**Setting the band gap of SiGe5N8 (Pm) through the biaxial strain in the (001) plane**

For SiGe5N8 (Pm), a band gap of 2.780 eV is wanted, within 0.020 eV. The biaxial strain in the (001) plane that gives it is found from r2SCAN calculations in VASP. No settings other than -0.8, 0, +0.8 and +1.6 % can be used for the runs.

At 0 %, a first value of 3.015 eV is obtained. This is too high. From one run, the direction is not known. So a second run is made at +1.6 %. It gives 2.784 eV. The target of 2.780 eV is therefore reached within the tolerance. The search stops here.